# Looking through films with (010) faces that contain oxygen for a given electron affinity

The task is to find, among 9 films with (010) faces that contain oxygen, one with an electron affinity of 4.59 eV (within 0.10 eV). Candidates are calculated one by one using PBE in GPAW with local orbitals. We have the band gap for all candidates from earlier calculations. They are listed here.

\begin{tabular}{lrrr}
\hline
candidate & crystal structure & film & band gap (eV) \\
\hline
SnSiO4(010) & Cmmm & 13.0 Å & 1.2 \\
TiO2(010) & Pnma & 5.7 Å & 3.3 \\
CaV2O6(010) & C2/m & 3.7 Å & 2.5 \\
Ge2N2O(010) & Cmc2\_1 & 5.8 Å & 1.6 \\
GePbO4(010) & Cmmm & 6.9 Å & 0.4 \\
TaPO(010) & P2\_1/c & 5.7 Å & 0.1 \\
ZrHfO4(010) & Pmmn & 3.6 Å & 3.6 \\
Na2ZnGeO4(010) & C2/m & 7.6 Å & 1.2 \\
GeSnO4(010) & P2\_1/c & 7.0 Å & 1.6 \\
\hline
\end{tabular}

Among films with (010) faces that contain oxygen, a larger band gap has mostly gone with a smaller electron affinity in earlier results. That guides the choice here.

The first candidate is TaPO(010). Its electron affinity comes out at 4.72 eV. That is too high, so next is a crystal with a larger band gap. This is GePbO4(010), at 0.4 eV, and it gives 7.06 eV. Against the rule of thumb, GePbO4(010) ends up further from the target. The band gap is not the only thing that matters here. Since the result is too high, we turn to CaV2O6(010), which has a larger band gap (2.5 eV). It gives 4.66 eV. This is the crystal we were looking for, so the search stops here.